The question is which of 10 films with (0001) faces reaches a work function of 3.34 eV, to within 0.06 eV. Each candidate is calculated in turn using PBE in Quantum ESPRESSO 7.5. Values of mean nearest-neighbour distance from earlier calculations are collected for all candidates in the following table.

| candidate | crystal structure | film | mean nearest-neighbour distance (Å) |
|---|---|---|---|
| Cu(0001) | – | 8 Å, Cu at the surface | 2.5234 |
| LaSc2(0001) | – | 9 Å, Sc at the surface | 3.4368 |
| TiW4(0001) | R-3m | 9.2 Å | 2.6080 |
| TiNi3(0001) | P6_3/mmc | 14.6 Å | 2.4883 |
| LiMg2(0001) | P6_3/mmc | 15.1 Å | 3.0931 |
| Ag(0001) | P6_3/mmc | 12.1 Å | 2.9200 |
| Ru(0001) | hcp | 17.2 Å | 2.6262 |
| Au(0001) | hcp | 17.1 Å | 2.9207 |
| Li(0001) | hcp | 10.2 Å | 2.9636 |
| Ti3Sn(0001) | – | 7 Å, Sn at the surface | 2.8697 |

The next candidate was chosen using a trend from earlier results for films with (0001) faces: a larger mean nearest-neighbour distance mostly goes with a smaller work function.

Starting with Ru(0001), the calculated work function is 4.97 eV. Since the value is too high, the next candidate is LaSc2(0001), with a larger mean nearest-neighbour distance of 3.4368 Å. Its result is 3.29 eV. The search stopped here, since this crystal gives the required value within the tolerance.